Adjustment of share of Si replaced by C toward a set band gap for Si3GeSn2N8 (Pm)

The band gap of Si3GeSn2N8 (Pm) was to be brought to 2.8 eV, within 0.1 eV, by choosing the share of Si replaced by C. Each run used PBE0@PBE in GPAW. The crystal structures had been relaxed with PBE before these calculations. Runs were possible only at 0, 33.3, 66.7 and 100 %.

The first run, at 33.3 %, gave 3.0 eV.

The value was above the target. With a single run the direction was unknown, so a second run followed at 66.7 %, giving 2.8 eV. As this lay within the tolerance, the search stopped here, having used two runs.